### Selecting from crystals that contain aluminium by entropy at 298 K

PET-OMAD-S calculations in UPET 0.3.1, one candidate at a time, are used to find which of 10 crystals that contain aluminium reaches an entropy at 298 K of 14.4 J/(K·mol of atoms) within 0.5 J/(K·mol of atoms). Already known for all candidates is the mean atomic mass, shown below.

```
candidate	structure	mean atomic mass (u)
LiAl2Pt	Heusler	64.00
Al3GaSb4	I-42m	79.71
SrAl2H2	P-3m1	28.72
Li2AlPd	F-43m	36.82
BaSr2Al3Ge3H3	R3	51.20
LiAl2Ir	Heusler	63.28
TiAlN2	I-42d	25.72
Al4As3N	P-43m	43.34
AlNi	R-3m	42.84
LiAlO2	R-3m	16.48
```

For crystals that contain aluminium, earlier results link a higher mean atomic mass mostly to a higher entropy at 298 K. This guides the selection.

The first candidate, AlNi, gives 26.4 J/(K·mol of atoms).

Since the value lies above the target, we turn to LiAlO2, whose mean atomic mass is lower at 16.48 u. It gives 12.1 J/(K·mol of atoms).

The linear estimate is a mean atomic mass of about 20.72 u. TiAlN2, whose mean atomic mass is 25.72 u, comes nearest and gives 14.1 J/(K·mol of atoms).

This crystal fulfils the requirement, and the search is complete after three runs.